### Target density among crystals that contain selenium

The search covers 11 crystals that contain selenium and looks for a density of 4.798 g/cm³ within 0.080 g/cm³. Each candidate is calculated in turn with PBE in the unnamed code. Each candidate is listed with its known mean atomic mass:

```
candidate          structure  mean atomic mass (u)
GeSe             zinc blende                 75.80
Ga3As4Se                P3m1                 73.48
Zn4SeS3                   P1                 54.58
MgZn2TeSe2             P-6m2                 73.43
Sn4Se3                 I-43d                101.68
ZnBe3Se4                P3m1                 51.04
SbSe4                  Pm-3m                 87.53
BaCd3Se4                Amm2                 98.81
GaPtSe3     cubic perovskite                100.34
PtTeSe3                 P4mm                111.92
Be3Te2Se                Imm2                 60.20
```

For crystals that contain selenium, the density is mostly higher where the mean atomic mass is higher, according to earlier results. The next candidate is chosen on this basis.

GaPtSe3 comes first and gives 6.548 g/cm³. Too high. A candidate with a lower mean atomic mass is next, Zn4SeS3 (54.58 u), which gives 4.324 g/cm³. A straight line through the last two results puts the target at a mean atomic mass of about 64.33 u. Of the remaining candidates, Be3Te2Se comes nearest (60.20 u) and gives 4.795 g/cm³. This crystal is the match, found after three runs.